## Tuning the surface energy of Pt2SiGe (Pmn2_1) through the thickness of a film with (100) faces

At which thickness of a film with (100) faces does the surface energy of Pt2SiGe (Pmn2_1) come to 1.649 J/m², within 0.003 J/m²? This question is answered here with PBEsol calculations in GPAW. Only the settings 3.6, 5.5, 7.3 and 9.1 Å were available for the runs.

At 3.6 Å, the first calculation gives 1.178 J/m². A value below the target was obtained in the first run, which used a setting at one end of the range. The search is therefore continued on the one remaining side, with 5.5 Å. The result is 1.642 J/m².

The last step went in the right direction but not far enough, so the next run was made further on at 7.3 Å, which gives 1.650 J/m². This meets the target of 1.649 J/m² within the tolerance, which brought the search to an end.